At which strain along [001] under uniaxial stress does the transverse strain of Zr2CoSi2 (C2/m) reach 0.384 %, within 0.040 %? We answer this with PBEsol calculations in Quantum ESPRESSO 7.5. Keep in mind that runs can be done at -1.5, -0.75, +0.75 and +1.5 % and nowhere in between.

Start with +1.5 %: the result is -0.374 %. Because a crystal that is stretched in one direction usually shrinks across it, a value that is too low points to -0.75 %. That run gives 0.193 %. A linear estimate from the last two runs points to about -1.51 %, so we run at -1.5 %, the closest setting, and get 0.391 %. This meets the target within the tolerance, and the search ends.